We look for the pressure at which TiIr3O8 (C2/m) has a volume per atom of 10.46 Å³, within 0.02 Å³, using PBEsol in Quantum ESPRESSO. Keep in mind that runs can be done only at 0, 2.5, 5 and 10 GPa.

Our first run is at 0 GPa. It yields 10.56 Å³.
The value so far is too high. Since pressure lowers the volume per atom, the next run uses 5 GPa, which gives 10.38 Å³.
A straight line through the two latest results hits the target at about 2.8 GPa. The closest setting is 2.5 GPa, with a result of 10.47 Å³.
That is within the tolerance, which ends the search after three runs.